Target: a volume per atom of 19.1 Å³, within 0.6 Å³, among 10 crystals of space group P-6m2. Each candidate is calculated with PBE+U in VASP, one after the other.

The known mean atomic mass of the candidates is as follows.

| candidate | mean atomic mass (u) |
|---|---|
| Eu5Ge5Pb | 120.9 |
| Eu4Cd13Au9 | 147.8 |
| Eu4Zn3Si5 | 78.7 |
| EuGa3Ru6Ge | 94.6 |
| EuRh6Si3Ge | 84.2 |
| GdRh6Si4 | 80.6 |
| Ga2InCuO4 | 47.7 |
| MgZnO2 | 30.4 |
| Ti4TeO3 | 45.9 |
| Ba3Eu2Hg5Sn | 167.1 |

The choice of candidate follows a trend from earlier results for crystals of space group P-6m2: where the mean atomic mass is higher, the volume per atom is mostly larger as well.

The first run, for Ti4TeO3, yields a volume per atom of 12.9 Å³.

The result is too low, so the next candidate has a higher mean atomic mass: GdRh6Si4, with 80.6 u. It gives 14.7 Å³.

The last two results define a straight line that meets the target at a mean atomic mass of about 165.4 u. The nearest remaining candidate, Ba3Eu2Hg5Sn at 167.1 u, yields 34.7 Å³.

From the last two results, a linear estimate puts the target at about 99.6 u in mean atomic mass. Among those left, EuGa3Ru6Ge is nearest at 94.6 u, and its result is 16.3 Å³.

A straight line through the last two results puts the target at a mean atomic mass of about 105.6 u. Of the remaining candidates, Eu5Ge5Pb comes nearest, at 120.9 u, and gives 27.9 Å³.

Result of the search: no match. Over five runs, the computed values together with the search rule have placed the expected mean atomic mass between 94.6 u and 120.9 u, and no untried candidate is in that range. The closest value obtained is 16.3 Å³ for EuGa3Ru6Ge.